The target is a density of 16.015 g/cm³ for W3Mo2 (Fmmm), with a tolerance of 0.030 g/cm³. The biaxial strain in the (100) plane is varied, and each setting is calculated with EAM in LAMMPS 22 Jul 2025. Only the values -3.6, -2.4, -1.2 and 0 % can be sampled in the calculations.

At 0 %, the first run gives 15.584 g/cm³. The value so far is too low. We know that stretching a crystal usually lowers its density. The next run therefore used -2.4 %. It gave 16.032 g/cm³. This result lies close enough to the target of 16.015 g/cm³. The search stops after two runs.